From a set of 13 crystals of space group R3m, a crystal with a band gap of 1.37 eV (tolerance 0.05 eV) is sought. The calculations are carried out with PBE+D3(BJ) in VASP 6.6.1, for one candidate at a time. The crystal structures had been relaxed with PBE before these calculations were performed. The mean atomic mass of each candidate is already known and is listed below.

| candidate | mean atomic mass (u) |
|---|---|
| AgSnTeSe | 108 |
| GaInCdO4 | 52 |
| Al2AsP | 40 |
| In5Bi3 | 150 |
| AuSnTeSe | 131 |
| MgZn4S5 | 45 |
| CdZnS2 | 60 |
| Ga2SbAs | 84 |
| AlBAs2 | 47 |
| InGaZnO4 | 45 |
| Al2Ga2As3P | 56 |
| Bi3Sb5 | 154 |
| CuSnTeSe | 97 |

Among crystals of space group R3m, earlier results indicate that a higher mean atomic mass mostly goes with a smaller band gap. The choice of candidates follows this trend.

1. The first candidate is GaInCdO4, whose band gap comes out as 0.61 eV.
2. Too low. The search turns to Al2AsP, whose mean atomic mass of 40 u is lower, and finds 1.36 eV.

This is close enough to the target of 1.37 eV, and the search concludes with this crystal after two runs.